**Choosing the pressure that gives NbN (WC type) a wanted density**

The question is at which pressure the density of NbN (WC type) reaches 8.342 g/cm³, within 0.010 g/cm³. Calculations with AM05 in VASP answer it. The only settings that can be computed are 0, 3, 6, 9 and 12 GPa.

At 3 GPa, the first run gives 8.298 g/cm³.

The current value is too low. From physics, pressure raises the density. The search therefore moves to 6 GPa. This run gives 8.369 g/cm³. The settings 3 GPa and 6 GPa are neighbours. The target of 8.342 g/cm³ lies between their results. Neither result is within the tolerance. The closer one comes from 6 GPa, with 8.369 g/cm³. A straight line between the two results reaches the target at about 4.9 GPa.